A wanted band gap and where to find it among crystals of space group I-4 that contain nitrogen

Among 11 crystals of space group I-4 that contain nitrogen, we look for one whose band gap equals 2.75 eV to within 0.09 eV. The band gap is calculated with r2SCAN in the unnamed code, one candidate after another. From earlier calculations we already know the volume per atom of each candidate, as listed in the following table.

| candidate | volume per atom (Å³) |
|---|---|
| Ba2SiGeN4 | 15.091 |
| AlIn2BN4 | 11.152 |
| Al4GaN5 | 10.611 |
| Al2GaInN4 | 11.783 |
| AlGaIn2N4 | 13.014 |
| LiH2N | 7.822 |
| Mg2SiGeN4 | 11.124 |
| Cd2SiGeN4 | 12.384 |
| Mg2SiSnN4 | 12.178 |
| Ag2AsPN4 | 11.882 |
| SiGe5N8 | 10.963 |

Since earlier results for crystals of space group I-4 that contain nitrogen mostly pair a larger volume per atom with a smaller band gap, we can use the volume per atom to steer the search among these candidates.

Beginning with Al2GaInN4, we find a band gap of 2.55 eV.

Since the value is too low, the search turns to a smaller volume per atom, choosing AlIn2BN4 (11.152 Å³). It gives 1.80 eV.

The result for AlIn2BN4 moved away from the target, against the rule of thumb, so the volume per atom is evidently not all that counts. We nevertheless continue the search. To raise the result, a candidate with a smaller volume per atom is selected: Al4GaN5 (10.611 Å³), giving 3.96 eV.

A straight line through the last two results puts the target at a volume per atom of about 10.914 Å³. Of the crystals left, SiGe5N8 comes nearest, with 10.963 Å³, and it gives 2.79 eV.

Since this is within the tolerance of the target, this crystal is the one we were looking for.